This search looks for the biaxial strain in the (100) plane at which MnFe2Ni3 (C2/m) has a maximum atomic spin moment of 2.59 μB, within 0.01 μB. Each run uses PBEsol in VASP 6.6.1. Runs are available only at -1.5, -1, -0.5 and 0 %.

The first run, at 0 %, gives 2.66 μB. The starting setting was the most extreme one available. Its value exceeded the target. Settings on the far side do not exist, so the search moved the other way. With -0.5 %, the value is 2.63 μB. A straight line through the last two runs reaches the target at about -1.17 %. The nearest available setting is -1 %. It gives 2.60 μB. The search finished after three runs. The last result is within the tolerance.